This section searches 14 crystals that contain cadmium for a formation energy of -2.7214 eV/atom within 0.0900 eV/atom, calculating one candidate after another with LDA in VASP.

Known mean atomic mass of the candidates:

| candidate | structure | mean atomic mass (u) |
|---|---|---|
| Sc2CdS4 | spinel | 47.2 |
| Cd3SiTe | Pmmm | 98.6 |
| CdSe | P3_221 | 95.7 |
| GaInCd3GeO8 | Cm | 51.6 |
| Cd4SnSeS4 | I-4m2 | 77.6 |
| Mn3Cd2Fe3 | P-6m2 | 69.6 |
| CdHgS2 | R-3m | 94.3 |
| KCdCO3F | P-6m2 | 32.9 |
| MgCdSn2O4 | P4mm | 54.8 |
| MgZnCd4Se6 | Pm | 84.4 |
| CdPt2Se3 | P-3m1 | 123.2 |
| Be5CdO6 | Cm | 21.1 |
| CdPbSe2 | R3m | 119.4 |
| CdPbTeSe | P3m1 | 131.5 |

Rule from earlier results, limited to crystals that contain cadmium: a higher mean atomic mass mostly goes with a higher formation energy. This rule guides the choice.

1. The first run, on CdPbSe2, yields -0.3553 eV/atom.
2. The value is above the target, which calls for a lower mean atomic mass. KCdCO3F, at 32.9 u, gives -1.9805 eV/atom.
3. Too high. Next: Be5CdO6, with a lower mean atomic mass (21.1 u). Result: -2.6682 eV/atom.

The tolerance is met, and this crystal is the one looked for. The search took three runs.